Question: at which share of Pb replaced by Ge does the density of SnPb3Se4 (Pm-3m) reach 6.71 g/cm³, within 0.10 g/cm³? We answer it with calculations using LDA in the unnamed code. The available settings are 0, 33.3, 66.7 and 100 %. There are no runs at any other setting.

We start at 33.3 %. That gives 7.45 g/cm³. 66.7 % next, since the result is too high and a single run shows no direction. It gives 6.78 g/cm³. That is within the tolerance, so the search stops here.